The target is a maximum atomic spin moment of 0.4 μB, within 0.1 μB. The candidates are 12 crystals of space group Pmmm. They are calculated one after the other with PBEsol in GPAW 26.7.0.

Earlier calculations give the mean nearest-neighbour distance for each candidate. The values are listed below.

```json
[
  {"candidate": "FePd3", "mean nearest-neighbour distance (Å)": 2.671},
  {"candidate": "FePd2Pt", "mean nearest-neighbour distance (Å)": 2.670},
  {"candidate": "AlCo2Pt", "mean nearest-neighbour distance (Å)": 2.512},
  {"candidate": "Al4CoNi2Ag", "mean nearest-neighbour distance (Å)": 2.493},
  {"candidate": "Co2NiPt", "mean nearest-neighbour distance (Å)": 2.437},
  {"candidate": "FeCoNiPd", "mean nearest-neighbour distance (Å)": 2.531},
  {"candidate": "CoCu3", "mean nearest-neighbour distance (Å)": 2.461},
  {"candidate": "NbCoAgRu", "mean nearest-neighbour distance (Å)": 2.639},
  {"candidate": "TiCoNiIr", "mean nearest-neighbour distance (Å)": 2.582},
  {"candidate": "AlCoCu", "mean nearest-neighbour distance (Å)": 2.379},
  {"candidate": "FeCoAuPd", "mean nearest-neighbour distance (Å)": 2.673},
  {"candidate": "TiCdH3F3", "mean nearest-neighbour distance (Å)": 1.844}
]
```

Earlier work on crystals of space group Pmmm links mean nearest-neighbour distance to maximum atomic spin moment. A larger mean nearest-neighbour distance mostly comes with a larger maximum atomic spin moment. The choice of candidates follows this.

TiCoNiIr is calculated first and gives 0.7 μB.

This is too high. The next candidate should have a smaller mean nearest-neighbour distance. AlCo2Pt, at 2.512 Å, gives 1.2 μB.

AlCo2Pt does not follow the rule of thumb. Its result lies further from the target. The mean nearest-neighbour distance is clearly not the only factor, and the search goes on. Since the result is too high, the next choice is Co2NiPt, with a smaller mean nearest-neighbour distance of 2.437 Å. The calculation gives 1.8 μB.

With Co2NiPt, the value went the wrong way. The mean nearest-neighbour distance alone does not decide the outcome. We go on. Since the result is too high, the next choice is AlCoCu, with a smaller mean nearest-neighbour distance of 2.379 Å. The calculation gives 1.7 μB.

The result is above the target, so we pick a crystal with a smaller mean nearest-neighbour distance. This is TiCdH3F3, with 1.844 Å. It yields 0.3 μB.

The result matches the target within the tolerance. The search ends with this crystal after five runs.